Search over 9 crystals that contain nitrogen for a formation energy of -1.53 eV/atom, within 0.03 eV/atom. One rVV10 calculation per candidate, run in the unnamed code. The table lists the volume per atom of each candidate, taken from earlier calculations.

| candidate | structure | volume per atom (Å³) |
|---|---|---|
| TaNbCN | Pmm2 | 11.49 |
| Ga3B5P2N6 | P3m1 | 13.85 |
| AlN | wurtzite | 10.70 |
| B2PN | C2/m | 12.73 |
| B4SbN3 | C2/m | 13.06 |
| Al2B4SbN5 | Cm | 14.49 |
| OsBrN | P-6m2 | 15.36 |
| GaBSbN | R3m | 15.85 |
| HgH4C3I2N | P-1 | 17.56 |

For crystals that contain nitrogen, earlier results link volume per atom and formation energy: where the volume per atom is larger, the formation energy is mostly higher as well. This sets the order of the search.

The first candidate is Al2B4SbN5. Its formation energy comes out as -0.70 eV/atom.

The result is too high. Moving to a smaller volume per atom, TaNbCN at 11.49 Å³ gives -0.71 eV/atom.

Too high. AlN, whose volume per atom is 10.70 Å³, is smaller in volume per atom and gives -1.53 eV/atom.

The result is close enough to -1.53 eV/atom, and the search ends with this crystal.